Task: find which of 14 films that contain indium had an ionisation energy of 4.777 eV, within 0.040 eV. The ionisation energy was calculated with PBE+D4 in VASP, one candidate at a time. The crystal structures had been relaxed with PBEsol before these calculations. The band gap of each candidate was already known from earlier calculations:

| candidate | crystal structure | film | band gap (eV) |
|---|---|---|---|
| InAs(110) | – | 9 Å, As at the surface | 0.869 |
| GaIn2SbAs2(11-20) | P3m1 | 8.6 Å | 0.878 |
| InS(001) | Pnnm | 5.9 Å | 0.771 |
| In2O3(110) | C2/m | 12.7 Å | 0.987 |
| LiInAsCl(11-20) | R3m | 6.3 Å | 1.082 |
| In2AsN(110) | – | 9 Å, N at the surface | 0.164 |
| In2SbP(110) | – | 8 Å, Sb at the surface | 0.505 |
| Ga5In2N7(110) | – | 11 Å, In at the surface | 0.233 |
| In2SbAs(110) | – | 9 Å, Sb at the surface | 0.643 |
| InP(110) | – | 8 Å, P at the surface | 1.326 |
| GaInAsP(11-20) | P3m1 | 8.1 Å | 1.461 |
| GaInO3(0001) | R-3 | 4.7 Å | 1.361 |
| In2AsP(110) | – | 8 Å, As at the surface | 1.139 |
| In3Sb2As(010) | Imm2 | 20.3 Å | 0.177 |

Guide for the choice: in earlier results for films that contain indium, those with a larger band gap mostly also had a higher ionisation energy.

Run 1 was on InS(001). The ionisation energy came to 5.438 eV. Result too high. Moved to a smaller band gap with In2AsN(110) (0.164 eV): 4.780 eV. Its result lay within the tolerance, so this was the crystal looked for. The search ended after two runs.